K2Te (antifluorite): minimum direct gap against shear strain between [001] and [110]

This section determines, by LDA calculations in Quantum ESPRESSO, the shear strain between [001] and [110] that brings the minimum direct gap of K2Te (antifluorite) to 2.187 eV within 0.005 eV. Only the settings 0, +2.25, +4.5 and +6.75 % can be computed.

The search begins at +2.25 %, where the value obtained is 2.250 eV. The value is above the target. To find which way the setting must move, a second run is made at +6.75 %, which gives 2.184 eV. The deviation from 2.187 eV is within the tolerance. The search is complete after two runs.